**Finding the strain along [1-100] under uniaxial stress that gives Mg3H4O5 (P-3m1) the wanted band gap**

At which strain along [1-100] under uniaxial stress does the band gap of Mg3H4O5 (P-3m1) reach 4.176 eV, within 0.001 eV? We answer this with PBEsol+D3 calculations in SIESTA. A relaxation with r2SCAN+D3(BJ) provides the crystal structures for these calculations. Only -2, -1, 0, +1 and +2 % are available as settings for the runs.

Starting at 0 %, we obtain 4.163 eV.

This is too low, and one run does not show which way to go, so we try -2 % next. It gives 4.176 eV. That is close enough to the target of 4.176 eV, and the search ends.